The pressure at which the lattice parameter a of SnP3 (R-3m) reaches 7.3863 Å, within 0.0070 Å, was sought by calculations at the PBE level with the unnamed code. Runs are available at 0, 2, 4 and 8 GPa only.

At 8 GPa, a value of 7.3053 Å was obtained in the first run.

So far the result is too low. It is known that pressure usually shortens the lattice parameters. Accordingly, 4 GPa is chosen as the next setting, and 7.3725 Å is obtained.

The direction of the last step was correct, but a larger change was required. At 2 GPa, 7.4070 Å was obtained.

No setting reaches the target within the tolerance. The target of 7.3863 Å lies between the results for the neighbouring settings 2 GPa and 4 GPa, but neither result is close enough. The closest is obtained with 4 GPa, at 7.3725 Å. A straight line between the two results reaches the target at about 3.2 GPa.